Among 11 crystals of space group Cm that contain sulfur, which one has a band gap of 0.478 eV? The tolerance is 0.040 eV. Candidates are calculated one after another with PBE+D3 in SIESTA 5.4.2. The candidates and their volumes per atom, known from earlier calculations, are shown in the table below.

| candidate | volume per atom (Å³) |
|---|---|
| Sb4SeS5 | 25.4 |
| Sn4Se3S5 | 24.7 |
| Cd3HgTeS3 | 27.6 |
| Mg3HgTeS3 | 25.7 |
| Bi2Sb2Te4SeS | 31.8 |
| Cd4SeS3 | 26.2 |
| In3Sb3SeS8 | 24.1 |
| In3Sb3Te2SeS6 | 26.2 |
| Ga7InSe4S4 | 24.5 |
| Ga2In2Se3S | 27.3 |
| BiSbTe2S | 31.2 |

Within crystals of space group Cm that contain sulfur, the volumes per atom and band gaps from earlier results mostly move in opposite directions. A larger volume per atom thus points to a smaller band gap. This guides which candidate is tried next.

The calculation for Sb4SeS5 comes first. It yields 0.238 eV.

The result falls short of the target. So we choose In3Sb3SeS8, whose volume per atom is smaller at 24.1 Å³. Its result is 0.468 eV.

The tolerance is met by this crystal. The search took two runs in total.